**Finding the biaxial strain in the (111) plane that gives AlAs (zinc blende) the minimum direct gap I want**

The question is at which biaxial strain in the (111) plane the minimum direct gap of AlAs (zinc blende) reaches 2.04 eV, within 0.02 eV, and PBE+D3 calculations in PySCF 2.15.1 are used to find it. These calculations start from structures that had already been relaxed with PBEsol. We can run the calculation at -0.8, 0, +0.8 and +1.6 % and at no other setting.

Starting at +1.6 %, the calculation yields 1.69 eV. The first run used the setting at the very end of the range, and its result was too low, so the search continued with the settings on the only side left, beginning with +0.8 %. It gave 1.86 eV. A linear estimate from the last two results points to roughly -0.05 %. Running at 0 %, the nearest setting to that, gives 2.03 eV. That falls within the tolerance, so no further runs are needed.